We search 11 crystals that contain lanthanum for one with a volume per atom of 13.93 Å³, give or take 0.50 Å³, running r2SCAN in the unnamed code for one candidate at a time.

Each candidate comes with a known mean atomic mass, as follows:

```
candidate   structure  mean atomic mass (u)
LaBiTe2F2        P3m1                 106.8
La4Y2O9            R3                  58.5
LaRu2Ge2       I4/mmm                  97.3
LaTiO3           P3m1                  47.0
LaNiHgSi         Cmmm                 106.6
LaPd2Ge3       P6/mmm                  94.9
LaSiO            R-3m                  61.0
LaZrNO2          Pmma                  55.2
La2Al3Pb         Pmm2                  94.3
LaNdS2         P4/mmm                  86.8
LaScTa2Se8         Cm                  98.1
```

The choice follows a trend from earlier results: in crystals that contain lanthanum, the mean atomic mass and volume per atom mostly rise together, so a higher mean atomic mass points to a larger volume per atom.

First candidate: LaBiTe2F2. Its volume per atom comes out at 27.55 Å³. That is too high, so we move to a crystal with a lower mean atomic mass: LaTiO3, at 47.0 u. It gives 13.25 Å³. From the last two results, a straight line places the target at a mean atomic mass of about 49.8 u. LaZrNO2, with 55.2 u, lies closest and yields 14.44 Å³. End of search: three runs give no match. Going by the rule and the results, the wanted crystal needs a mean atomic mass from 47.0 u to 55.2 u. The remaining candidates all lie outside that window, and LaZrNO2 comes closest with 14.44 Å³.